# Which biaxial strain in the (001) plane gives the wanted strain normal to the plane for BaAl4 (I4/mmm)

The strain normal to the plane of BaAl4 (I4/mmm) should come to -0.8 %, within 0.1 %. The question is which biaxial strain in the (001) plane achieves this. Runs with SCAN in VASP are used to find out. Settings are fixed in advance. They are -1.5, -0.75, +0.75 and +1.5 %, and runs are possible at these only.

The first run is at -0.75 %. It gives 0.4 %. So far the result is too high. Since a crystal that is stretched in a plane usually gets thinner across it, the search moves to +0.75 %. That run gives -0.4 %. The last two runs suggest, on a straight line, a setting of about +1.50 %. The nearest available one is +1.5 %. At +1.5 %, the value is -0.8 %. The result meets the target of -0.8 % within the tolerance. The search stops after three runs.